Adjusting pressure to reach a set mean nearest-neighbour distance for Al4In2BiAs4P (P3m1)

The aim is to find the pressure at which the mean nearest-neighbour distance of Al4In2BiAs4P (P3m1) comes to 2.4366 Å, within 0.0030 Å, using r2SCAN calculations in the unnamed code. The accessible settings are limited to 0, 1.5, 3, 4.5 and 6 GPa, and no intermediate values can be run.

The search starts at 0 GPa, which gives 2.5013 Å. It is known that pressure usually brings the atoms closer together. With the current value too high, the search moves to 3 GPa, and the run returns 2.4664 Å.

Using a straight line through the last two runs, the estimate is about 5.6 GPa. The nearest setting, 6 GPa, yields 2.4369 Å. That result lies within the tolerance, so the search stops here after three runs.